The objective is to find, among 14 films with (11-20) faces, a crystal whose surface energy is 0.79 J/m² within 0.04 J/m². Each candidate is calculated separately with LDA in CP2K 2026.2.

The candidates and their mean nearest-neighbour distance, as obtained in earlier calculations, are listed in the table below.

\begin{tabular}{lrrr}
\hline
candidate & crystal structure & film & mean nearest-neighbour distance (Å) \\
\hline
InAgSe2(11-20) & P3m1 & 8.6 Å & 2.5443 \\
Pb2SeS(11-20) & R3m & 8.4 Å & 2.7202 \\
SiGe2Pb(11-20) & P3m1 & 8.3 Å & 2.4304 \\
LaYO3(11-20) & P3m1 & 3.8 Å & 2.1467 \\
AlGaSbAs(11-20) & R3m & 6.2 Å & 2.4785 \\
Zn2SeS(11-20) & R3m & 7.8 Å & 2.2852 \\
VN(11-20) & WC type & 8.1 Å & 1.9644 \\
CdSnTe2(11-20) & R-3m & 8.7 Å & 2.8504 \\
Ga2AsP(11-20) & R3m & 5.9 Å & 2.3519 \\
GeSnTeS(11-20) & R3m & 4.2 Å & 2.5465 \\
MgSnN2(11-20) & R3m & 3.4 Å & 1.9277 \\
AlGaSbP(11-20) & R3m & 4.1 Å & 2.3608 \\
Si3Ge2C(11-20) & P3m1 & 7.2 Å & 2.1123 \\
SiGePbC(11-20) & P3m1 & 5.7 Å & 2.0372 \\
\hline
\end{tabular}

Previous results for films with (11-20) faces suggest that a larger mean nearest-neighbour distance is mostly accompanied by a lower surface energy. The next candidate is chosen on this basis.

For VN(11-20), the first candidate, the calculated surface energy is 4.02 J/m². To lower the result, the next crystal has a larger mean nearest-neighbour distance: CdSnTe2(11-20), at 2.8504 Å. Its calculation gives 0.38 J/m². A straight line through the last two results puts the target at a mean nearest-neighbour distance of about 2.7506 Å. Of the remaining candidates, Pb2SeS(11-20) comes nearest (2.7202 Å), and it gives 0.44 J/m². Since the result falls short of the target, the next candidate should have a smaller mean nearest-neighbour distance. This is GeSnTeS(11-20) (2.5465 Å), which gives 0.32 J/m². The result for GeSnTeS(11-20) moved away from the target, contrary to the rule of thumb. This indicates that the mean nearest-neighbour distance is not the sole factor. The search continues. With the result too low, a candidate with a smaller mean nearest-neighbour distance is selected, namely SiGe2Pb(11-20) at 2.4304 Å. It yields 0.86 J/m². A linear estimate from the last two results places the target near a mean nearest-neighbour distance of 2.4455 Å. The closest remaining candidate is AlGaSbAs(11-20), at 2.4785 Å. Its result is 0.77 J/m². This crystal matches the target of 0.79 J/m² within the tolerance. The search ends after six runs.